Which of 11 crystals that contain arsenic has a shear modulus of 39.7 GPa, within 0.8 GPa? We calculated the shear modulus with PET-MAD-S 1.6 in UPET, one candidate at a time.

Earlier calculations provide the mean nearest-neighbour distance for all candidates. The table lists them.

```
candidate             mean nearest-neighbour distance (Å)
AlGaIn2Bi2As2 (Pmm2)                               2.6156
Al3GaSb2AsP (Pm)                                   2.4765
Al2Ga2Sb3As (Fmm2)                                 2.5541
Ga3In3As2N4 (P3m1)                                 2.1549
In2AsP (Pm)                                        2.5786
AlIn2AsP2 (Cm)                                     2.4490
Na3Li3As2 (P3m1)                                   2.7423
Al2AsP (R3m)                                       2.3962
Si3As3N (P6_3/m)                                   2.0122
Cd2Ge2As3P (C2)                                    2.4409
Ga2AsP (R3m)                                       2.3854
```

We guided the choice by a trend seen in earlier results for crystals that contain arsenic. Those with a larger mean nearest-neighbour distance mostly show a lower shear modulus. The first calculation, for Cd2Ge2As3P, gives 30.0 GPa. The value is too low. The next candidate, Ga3In3As2N4, has a smaller mean nearest-neighbour distance of 2.1549 Å and gives 39.2 GPa. The result is within the tolerance, so the search ends with this crystal after two runs.